# A search among crystals that contain lead for a chosen volume per atom

The task: among 11 crystals that contain lead, find one with a volume per atom of 44.61 Å³, within 0.50 Å³. Each candidate is calculated in turn with MACE-MPA-0 in MACE.

The mean atomic mass of each candidate is already known:

| candidate | mean atomic mass (u) |
|---|---|
| CsSnPbI5 (Fmmm) | 136.7 |
| SiPbC2 (P3m1) | 64.8 |
| V3PbO8 (Cmmm) | 40.7 |
| MgCdPb2O4 (Pm) | 76.9 |
| NbPb2SbO6 (P4/mmm) | 72.5 |
| NaLi2Pb (Heusler) | 61.0 |
| ZrRuPb2O6 (P4/mmm) | 70.3 |
| Sr2ZrPbO6 (P4/m) | 57.0 |
| CoPb2TeSe2 (P3m1) | 126.5 |
| Pb2SO (R-3m) | 115.6 |
| NbRu2PbO6 (P4/mmm) | 59.8 |

Earlier results for crystals that contain lead show a trend. Those with a higher mean atomic mass mostly have a larger volume per atom. This guides the choice.

First up: NbPb2SbO6, with a volume per atom of 14.82 Å³. Too low. We move to a higher mean atomic mass and pick CsSnPbI5 (136.7 u). The result is 44.81 Å³. That is close enough to 44.61 Å³. The search ends after two runs.